## Among films with (110) faces that contain nitrogen, one crystal with the wanted ionisation energy

Calculations with PBEsol in Quantum ESPRESSO are used to identify which of 10 films with (110) faces that contain nitrogen reaches an ionisation energy of 3.908 eV, within 0.100 eV. The candidates are treated one at a time.

Previous calculations have established the mean nearest-neighbour distance of all the candidates, which are summarised in the table below.

```json
[
  {"candidate": "GaN(110)", "crystal structure": "zinc blende", "film": "4.8 Å", "mean nearest-neighbour distance (Å)": 1.8745},
  {"candidate": "AlIn2N3(110)", "crystal structure": "–", "film": "11 Å, Al at the surface", "mean nearest-neighbour distance (Å)": 2.0074},
  {"candidate": "Ge2N2O(110)", "crystal structure": "Cmc2_1", "film": "19.7 Å", "mean nearest-neighbour distance (Å)": 1.7843},
  {"candidate": "ScIn2N3(110)", "crystal structure": "–", "film": "11 Å, Sc at the surface", "mean nearest-neighbour distance (Å)": 2.0845},
  {"candidate": "In2AsN(110)", "crystal structure": "–", "film": "9 Å, N at the surface", "mean nearest-neighbour distance (Å)": 2.2887},
  {"candidate": "ScAlN2(110)", "crystal structure": "P4/mmm", "film": "8.6 Å", "mean nearest-neighbour distance (Å)": 2.0650},
  {"candidate": "YScN2(110)", "crystal structure": "P4/mmm", "film": "9.4 Å", "mean nearest-neighbour distance (Å)": 2.2292},
  {"candidate": "Al2Ga5N7(110)", "crystal structure": "–", "film": "11 Å, Al at the surface", "mean nearest-neighbour distance (Å)": 1.8909},
  {"candidate": "TaNO(110)", "crystal structure": "P2_1/c", "film": "7.0 Å", "mean nearest-neighbour distance (Å)": 1.9725},
  {"candidate": "Y2Sc3N5(110)", "crystal structure": "I4/mmm", "film": "7.0 Å", "mean nearest-neighbour distance (Å)": 2.2191}
]
```

For films with (110) faces that contain nitrogen, earlier work suggests a general tendency: where the mean nearest-neighbour distance is larger, the ionisation energy is mostly lower. The search makes use of this.

The first calculation, for YScN2(110), yields 3.183 eV.

With the value below the target, ScIn2N3(110) is chosen for its smaller mean nearest-neighbour distance of 2.0845 Å. Its result is 3.529 eV.

Linear estimation gives a mean nearest-neighbour distance of about 1.9260 Å for the target. Among the candidates left, Al2Ga5N7(110) lies nearest at 1.8909 Å, and its result is 5.495 eV.

The target should lie near a mean nearest-neighbour distance of 2.0472 Å, by a straight line through the last two results. ScAlN2(110) has 2.0650 Å, the nearest value left. The calculation gives 3.671 eV.

A linear estimate from the last two results gives a mean nearest-neighbour distance of about 2.0424 Å. AlIn2N3(110) is nearest among those left. Its mean nearest-neighbour distance is 2.0074 Å, and it gives 5.303 eV.

The search ends without a candidate to propose. Its guiding rule and the values computed so far narrow the mean nearest-neighbour distance of the desired crystal to the range from 2.0074 Å to 2.0650 Å, and no candidate left untried falls inside it. Of the crystals examined, ScAlN2(110) came closest, at 3.671 eV.